Finding a wanted minimum direct gap among crystals of space group Pmn2_1

Which of 13 crystals of space group Pmn2_1 has a minimum direct gap of 0.564 eV, within 0.050 eV? We calculate the minimum direct gap one candidate at a time with LDA in FLEUR MaX-R8.1. The crystal structures were relaxed beforehand with rev-vdW-DF2. For every candidate, the mean atomic mass is already known and listed here.

| candidate | mean atomic mass (u) |
|---|---|
| Ge2NCl | 49 |
| GePbPBr | 98 |
| PbO | 112 |
| GeO | 44 |
| GeSnS2 | 64 |
| SnPbTeSe | 133 |
| SnO | 67 |
| SnPbTe2 | 145 |
| Ge2SeS | 64 |
| GeSnSe2 | 87 |
| PbSnS2 | 98 |
| Ge2IN | 72 |
| SnPbTeS | 121 |

For crystals of space group Pmn2_1, earlier results suggest a simple guide: a higher mean atomic mass usually comes with a smaller minimum direct gap.

Our first calculation is for Ge2SeS, and it gives a minimum direct gap of 1.011 eV. Since the result is above the target, we pick a crystal with a higher mean atomic mass, namely GeSnSe2 (87 u). It gives 0.771 eV. A straight line through the last two results puts the target at a mean atomic mass of about 107 u. Of the crystals left, PbO comes nearest, at 112 u, and gives 1.755 eV. With PbO, the result went the wrong way, so the mean atomic mass clearly is not the whole story. We keep searching. With the result above the target, the next choice is SnPbTe2, which has a higher mean atomic mass of 145 u. Its result is 0.332 eV. The last two results, joined by a straight line, call for a mean atomic mass of about 140 u. We take SnPbTeSe, the nearest remaining match at 133 u, and get 0.561 eV. That matches the target of 0.564 eV, so this is the crystal we were looking for, found after five runs.